Screening crystals that contain gallium for a target longitudinal speed of sound

Among 15 crystals that contain gallium, the search looks for one with a longitudinal speed of sound of 4.17 km/s, within 0.20 km/s. Each candidate is calculated separately with PET-OMAD-S in UPET 0.3.1. Earlier calculations provide the volume per atom for the candidates as follows.

| candidate | volume per atom (Å³) |
|---|---|
| Al2Ga2Se5S (Cm) | 21.5 |
| Al4GaSb4As (Cm) | 27.7 |
| Ga4CdBi4S (R3m) | 30.3 |
| AlGaBi2 (P4/mmm) | 24.8 |
| SrGaSiH (P3m1) | 18.0 |
| GaMo6Bi (Pm-3) | 15.9 |
| Ga6PN5 (P31m) | 12.6 |
| AlGaIn4Sb2P4 (Cm) | 26.2 |
| AlGa4In3As8 (Pm) | 24.7 |
| YAlGaInN4 (Cm) | 13.7 |
| VGaO4 (Cmcm) | 11.5 |
| GaHgSbTe (R3m) | 31.3 |
| YSc2Ga3N6 (C2/m) | 11.2 |
| AlGaIn3N5 (Cm) | 13.5 |
| Sc2Al3GaN6 (P-1) | 9.5 |

Earlier results for crystals that contain gallium show that those with a larger volume per atom mostly have a lower longitudinal speed of sound. The search uses this to choose the next candidate. Calculation of AlGaBi2 comes first and gives 2.71 km/s. Since the value is below the target, a crystal with a smaller volume per atom is chosen next. This is SrGaSiH, at 18.0 Å³, and it gives 4.91 km/s. A straight line through the last two results puts the target at a volume per atom of about 20.3 Å³. Of the remaining candidates, Al2Ga2Se5S comes nearest, at 21.5 Å³, and gives 4.18 km/s. This crystal is the one that was looked for, and the search ends after three runs.